The question is which strain along [0001] under uniaxial stress brings the density of Y3InN4 (R-3m) to 6.46 g/cm³, within 0.01 g/cm³. Calculations with r2SCAN in VASP 6.6.1 answer it. The set of possible settings is limited to -2.4, -1.6, -0.8 and 0 %.

At 0 %, the first result is 6.43 g/cm³. So far the result is too low. Since stretching a crystal usually lowers its density, the next setting is −0.8 %. It gave 6.46 g/cm³. This is within the tolerance. The search ends.